Tuning the volume per atom of GeBiSb3Te7 (P3m1) through the biaxial strain in the (0001) plane

We ask at which biaxial strain in the (0001) plane the volume per atom of GeBiSb3Te7 (P3m1) reaches 31.697 Å³ within 0.040 Å³, and answer this with rev-vdW-DF2 calculations in VASP 6.6.1. We compute this quantity only at -1.5, -0.75, 0, +0.75 and +1.5 %.

We start at 0 % and obtain 32.044 Å³. Because stretching a crystal usually gives it more volume and the present value is too high, we choose -1.5 % as the next setting. It gives 31.603 Å³. The runs at -1.5 % and 0 % enclose the target. A run at -0.75 %, in between, gives 31.824 Å³. Between -1.5 % and -0.75 %, two adjacent settings, the result passes through the target of 31.697 Å³ without either run landing within the tolerance. The better of the two is -1.5 %, at 31.603 Å³. A linear estimate puts the crossing at roughly -1.18 %.